We look for a crystal with an ionisation energy of 4.761 eV, give or take 0.020 eV, among 9 sheets that contain copper. The ionisation energy is computed for one candidate after another, with PBE in Quantum ESPRESSO 7.5. From earlier calculations, the mean nearest-neighbour distance is already known for every candidate:

| candidate | mean nearest-neighbour distance (Å) |
|---|---|
| CuCl | 2.4081 |
| CuBr | 2.5317 |
| CuTe2Br | 2.5202 |
| CuTe2Cl | 2.4515 |
| CuF2 | 1.9290 |
| CuI | 2.6711 |
| Cu2SO4 | 1.6040 |
| LiCuBr2 | 2.5124 |
| Cu2Te4BrCl | 2.4656 |

Among sheets that contain copper, a larger mean nearest-neighbour distance has mostly gone with a lower ionisation energy in earlier results. We use that to guide the choice.

1. To start, we calculate CuTe2Br and get 5.133 eV.
2. The value lies above the target, and CuI, whose mean nearest-neighbour distance of 2.6711 Å is larger, is tried next. The result is 4.760 eV.

This crystal meets the requirement, which finishes the search after two runs.